Strain along [001] under uniaxial stress required for a target density in YNbCoAu (Amm2)

The strain along [001] under uniaxial stress that brings the density of YNbCoAu (Amm2) to 9.670 g/cm³ ± 0.005 g/cm³ is sought, using r2SCAN in VASP 6.6.1. Permitted settings for the runs are -1.5, -0.75, 0, +0.75 and +1.5 %. Intermediate values are not available.

A first calculation at +1.5 % yields 9.627 g/cm³.

The current value is too low, and stretching a crystal usually lowers its density. The search therefore moves to 0 %. The result there is 9.672 g/cm³.

The result lies within the tolerance, and no further runs are needed.

An interpolation between runs puts the exact value of 9.670 g/cm³ near +0.067 %.